## Search over strain along [0001] under uniaxial stress for a chosen band gap of Zn2Cd2SeS3 (R3m)

This search looks for the strain along [0001] under uniaxial stress that brings the band gap of Zn2Cd2SeS3 (R3m) to 0.816 eV, to within 0.020 eV, using r2SCAN calculations in VASP. The workflow accepts -1.5, 0, +1.5 and +3 % as settings and no others.

Starting at 0 %, the run returns 0.969 eV.

With one result too high and no direction known, the next run goes to -1.5 %. It gives 1.064 eV.

The last two runs define a straight line that meets the target at about +2.4 %. The nearest possible setting, +3 %, yields 0.761 eV.

The linear estimate from the last two runs is about +2.2 %. The run at +1.5 %, the closest available setting, gives 0.875 eV.

Between +1.5 % and +3 % the result passes the target of 0.816 eV, but both values stay outside the tolerance and no further setting is available. The best result is 0.761 eV, at +3 %. A straight line through the two results reaches the target at about +2.3 %.